Crystals of space group P-4m2 screened for a wanted transverse speed of sound

Which of 10 crystals of space group P-4m2 has a transverse speed of sound of 1.26 km/s, within 0.05 km/s? We calculated the transverse speed of sound with CHGNet 0.3.0 in the chgnet package, one candidate at a time.

The table gives the mean atomic mass, known beforehand for all candidates.

\begin{tabular}{lr}
\hline
candidate & mean atomic mass (u) \\
\hline
Cd2SeS & 83.96 \\
GaAlAs2 & 61.64 \\
MgHgSe2 & 95.71 \\
Zn2SeS & 60.45 \\
Ga2SbAs & 84.03 \\
GaAlSb2 & 85.06 \\
GeSiC2 & 31.18 \\
AlInP2 & 50.94 \\
GaAlP2 & 39.66 \\
Mg2SeS & 39.91 \\
\hline
\end{tabular}

Earlier results for crystals of space group P-4m2 show that those with a higher mean atomic mass mostly have a lower transverse speed of sound. We used this to guide the choice.

1. The first candidate is MgHgSe2. Its transverse speed of sound is 1.04 km/s.
2. To raise the result, we chose Ga2SbAs, whose mean atomic mass is lower (84.03 u). This gives 1.28 km/s.

Its value matches 1.26 km/s within the tolerance, so this crystal is the one we looked for.